**Searching crystals of space group I-4m2 for a given band gap on the k-point mesh**

Out of 13 crystals of space group I-4m2, we want the one with a band gap on the k-point mesh of 2.5 eV, give or take 0.1 eV. Each candidate gets its own PBE+U run in VASP. Zero stands for any gap under 0.1 eV. The table below shows the formation energy for each candidate. We have these from earlier calculations.

| candidate | formation energy (eV/atom) |
|---|---|
| LuV2SbO8 | -2.63 |
| V4FeCoO8 | -2.25 |
| Na4MnF7 | -2.87 |
| Mn4SiSnO8 | -2.24 |
| Ho2VPO8 | -3.36 |
| MnTl4F7 | -2.21 |
| CaZrV2O8 | -3.00 |
| MgFeCo4O8 | -1.65 |
| SmV2BiO8 | -2.67 |
| Sr4Mn6WO16 | -2.35 |
| Cr4FePbO8 | -2.07 |
| TiMn4SnO8 | -2.34 |
| Gd2AlAu7P3 | -0.44 |

In crystals of space group I-4m2, earlier results link the two the other way round. A higher formation energy mostly means a smaller band gap on the k-point mesh. We let that steer the choice.

We start with Cr4FePbO8. Its band gap on the k-point mesh comes out at 1.5 eV. Too low. So next we want a lower formation energy. That's Na4MnF7, at -2.87 eV/atom. It gives 1.9 eV. Below target. Next is Ho2VPO8, whose formation energy is lower, at -3.36 eV/atom. We get 3.0 eV. Linear estimate: a formation energy of about -3.14 eV/atom. Closest remaining: CaZrV2O8, at -3.00 eV/atom. Value: 2.5 eV. That is close enough to 2.5 eV. We are done after four runs.